The question is which biaxial strain in the (0001) plane brings the density of GaAlN2 (P3m1) to 4.84 g/cm³, within 0.01 g/cm³. Calculations with PBE+D3 in VASP answer it. Runs are possible only at -2, -1, 0, +1 and +2 %.

Run one is at 0 %. It gives 4.70 g/cm³.

The value so far is too low. It is known that stretching a crystal usually lowers its density. This points to -2 %. The run there gave 4.84 g/cm³. This is close enough to 4.84 g/cm³. The search is complete.